Finding the biaxial strain in the (110) plane that gives SiGe7 (P-43m) a target density

The target is a density of 4.794 g/cm³ for SiGe7 (P-43m), within 0.020 g/cm³. We calculate with r2SCAN in GPAW 26.7.0 to locate the biaxial strain in the (110) plane that gives it. Runs are available at -2, -1, 0, +1 and +2 % and at no other setting.

The search begins at 0 %, which gives 4.943 g/cm³.

The value so far is too high. Since stretching a crystal usually lowers its density, the search moves to +2 %, which gives 4.787 g/cm³. The value is close enough to the target, so the search concludes after two runs.